Biaxial strain in the (0001) plane that gives SiPbN2 (P3m1) the wanted band gap

For SiPbN2 (P3m1), the band gap depends on the biaxial strain in the (0001) plane. This search finds the biaxial strain in the (0001) plane that gives a band gap of 0.795 eV, within 0.004 eV. The calculations are done with PBE+D3(BJ) in ABINIT. Calculations are restricted to the settings -1, -0.5, 0, +0.5 and +1 %.

The search starts at −1 %. The result is 0.768 eV. An extreme setting was used first. Its result is too low. This leaves the settings on one side only. The workflow selects −0.5 % from them and obtains 0.794 eV. The result matches the target of 0.795 eV within the tolerance. No further runs are needed.